Runs with PBE in Quantum ESPRESSO are used to determine the strain along [001] under uniaxial stress at which La2Zr2O7 (Fd-3m) has a mean nearest-neighbour distance of 2.1799 Å, within 0.0005 Å. Results can only be obtained for 0, +1.5, +3 and +4.5 %.

A first run at +3 % yields 2.1859 Å. At this stage the result is too high. It is known that stretching a crystal usually moves its atoms apart, so the search moved to +1.5 %, which gave 2.1827 Å.

A straight line through the last two runs reaches the target at about +0.2 %. The nearest available setting is 0 %, which gives 2.1797 Å. That is close enough to the target of 2.1799 Å, and the search stops after three runs.